Screening crystals that contain zinc by band gap

Among 11 crystals that contain zinc, I look for one with a band gap of 1.90 eV, allowing 0.07 eV either way. Each candidate is calculated separately with r2SCAN in the unnamed plane-wave code. For the structures themselves I relied on a prior relaxation with PBE.

I do not need to calculate the mean atomic mass. It is known for all candidates and listed here.

| candidate | structure | mean atomic mass (u) |
|---|---|---|
| ZnCd4Hg3Se8 | Cm | 109.3 |
| Zn2In2CdO6 | R3m | 51.7 |
| ZnNiSn8 | C222 | 107.4 |
| Zn3GeO4 | R3m | 41.6 |
| ScZn2SbO6 | Fm-3m | 39.3 |
| MgZn6O7 | C2/m | 37.8 |
| Mn2ZnPd | P4/mmm | 70.4 |
| V3Zn3Ga2N2 | P-4m2 | 51.6 |
| MgZn4CdO6 | P3m1 | 41.2 |
| Mg3ZnCd8Pd2Pt2 | Fmm2 | 102.5 |
| Mg3ZnSn2O8 | Pm | 36.0 |

For crystals that contain zinc, earlier results suggest that the band gap is mostly smaller where the mean atomic mass is higher. I let this guide the search.

I begin the search with Mg3ZnCd8Pd2Pt2 and obtain a band gap of 0.00 eV. That is too low, so I turn to a crystal with a lower mean atomic mass: Zn3GeO4, whose mean atomic mass is 41.6 u. It gives 0.57 eV. Too low, so the next candidate should have a lower mean atomic mass. I pick Mg3ZnSn2O8, with 36.0 u, which gives 2.90 eV. A straight line through the last two results puts the target at a mean atomic mass of about 38.4 u. Of the crystals left, MgZn6O7 comes nearest, with 37.8 u, and it gives 1.72 eV. After four runs, I end the search here. Going by the results so far and the rule I used to choose candidates, the crystal I am looking for should have a mean atomic mass between 36.0 u and 37.8 u. None of the crystals I have not yet tried falls in that range. The closest I came was MgZn6O7, with 1.72 eV.